For ZnCd3Pb2Se6 (P4/mmm), the change in volume per atom depends on pressure. Which value gives -3.111 %, within 0.100 %? r2SCAN calculations in the unnamed code decide. For this search, the available settings are 0.5, 1, 1.5 and 2 GPa. Values in between cannot be calculated.

The first run, at 0.5 GPa, gives -0.842 %. The first run used the setting at one end of the range. Its result was too high. Only settings on one side remain, so 1 GPa comes next. It gives -1.625 %.

The linear estimate from the last two runs is 1.95 GPa. Nearest to that is 2 GPa, which gives -3.070 %. It meets the tolerance. In total the search took three runs.

All runs so far appear in the next table. They are given in the order in which they were made.

| pressure (GPa) | change in volume (%) |
|---|---|
| 0.5 | -0.842 |
| 1 | -1.625 |
| 2 | -3.070 |